At which share of C replaced by Ge does the volume per atom of SnC (zinc blende) come to 15.851 Å³, within 0.600 Å³? This is determined by calculations with PET-OMAD-S in UPET 0.3.1. The search is confined to 0, 25, 50, 75 and 100 %, since runs are possible at these settings only.

Run 1 at 75 %: 24.888 Å³.
Since the value is too high and one run does not show the trend, the next run is at 25 %. Result: 18.721 Å³.
A straight line through the two latest points meets the target near 2 %, so 0 % is chosen. Result: 15.941 Å³.
The search ends here, since the result is close enough to the target. Total: three runs.

The runs described above are listed below in the order in which they were carried out.

```
share replaced (%)	volume per atom (Å³)
75	24.888
25	18.721
0	15.941
```